At which biaxial strain in its plane the mean nearest-neighbour distance of ReMo2Se3S3 (single layer) reaches 2.4297 Å, within 0.0007 Å, is determined below by a series of PET-MAD-S 1.6 calculations in UPET. The available runs are restricted to the settings -1.5, -0.75, 0, +0.75 and +1.5 %.

A first calculation at 0 % gives 2.4347 Å. It is known that stretching a crystal usually moves its atoms apart. With the present value too high, the appropriate next setting is -1.5 %, and it gives 2.4276 Å. A straight line through the last two runs reaches the target at about -1.06 %. The nearest available setting is -0.75 %, which gives 2.4310 Å. No available setting reproduces the target of 2.4297 Å within the tolerance. It lies between the results for the neighbouring settings -1.5 % and -0.75 %, of which -0.75 % is closer, with 2.4310 Å. Linear interpolation between the two gives about -1.04 %.